For WP (WC type), the biaxial strain in the (0001) plane is sought that gives a mean nearest-neighbour distance of 2.4553 Å to within 0.0020 Å. Each setting is evaluated with PET-OMat-S in UPET. Calculations are available only at -3, -1.5, 0, +1.5 and +3 %, so the question can be answered only for these settings.

Starting at 0 %, the calculation returns 2.4659 Å.

Given that stretching a crystal usually moves its atoms apart, and that the present value is too high, the setting −3 % follows. Its result is 2.4471 Å.

From a straight line through the latest two points, the target is expected at about −1.7 %. The next run therefore uses −1.5 %, the closest available setting, and yields 2.4547 Å.

That value is acceptable, and the search is complete.

The runs described above are listed below in the order in which they were carried out.

```
strain (%),mean nearest-neighbour distance (Å)
0,2.4659
-3,2.4471
-1.5,2.4547
```